For Zn2In2O5 (P6_3/mmc), the biaxial strain in the (0001) plane required for a volume per atom of 12.94 Å³ within 0.02 Å³ is located by successive PBEsol runs in VASP. Calculations are available only at the following settings: 0, +1, +2 and +3 %.

The first run, at +2 %, gives 13.23 Å³. The result so far is too high. Given that stretching a crystal usually gives it more volume, 0 % is chosen next and yields 12.94 Å³. This meets the target of 12.94 Å³ within tolerance, and the search stops.